The aim is to find the biaxial strain in the (001) plane at which TiO2 (C2/m) has a minimum direct gap of 2.946 eV, to within 0.020 eV. I use LDA in CP2K. Available settings: -3, -1.5, 0, +1.5 and +3 %. Calculations at other settings are not possible.

Run one, at +3 %: 2.786 eV.

My first run used the setting at one end of the range, and its result came out too low. That leaves only settings on one side, so I ran +1.5 % next, which gives 2.857 eV.

The linear estimate from the last two runs is about -0.4 %. I run the closest setting, 0 %, and get 2.960 eV.

That is within the tolerance, so the search ends here.